Finding the share of P replaced by As that gives B2PN (P3m1) the wanted lattice parameter a

We want the share of P replaced by As at which B2PN (P3m1) has a lattice parameter a of 2.97 Å, within 0.01 Å. The calculations for this are done with LDA in VASP. One practical point before we go on: calculations can be done only at 0, 33.3, 66.7 and 100 %.

We start at 33.3 % and get 2.89 Å.

The result is too low, but a single run does not show which way to move. A second run at 0 % gives 2.86 Å.

We went the wrong way with the last step, so we switch to the other side and run at 100 %. This gives 2.97 Å.

This falls within the tolerance, so the search is finished.